At what pressure does the volume per atom of In2NiCu2Ag3 (R3m) reach 14.536 Å³, to within 0.090 Å³? We answer this with PBEsol calculations in VASP 6.6.1. Since calculations could be done at 0, 5, 10, 15 and 20 GPa only, the question must be answered among these values.

Starting at 0 GPa, we find 15.573 Å³. At present the result is too high. We know that pressure lowers the volume per atom, and this points towards 10 GPa. That setting gives 14.544 Å³. That is close enough to 14.536 Å³, and the search stops after two runs.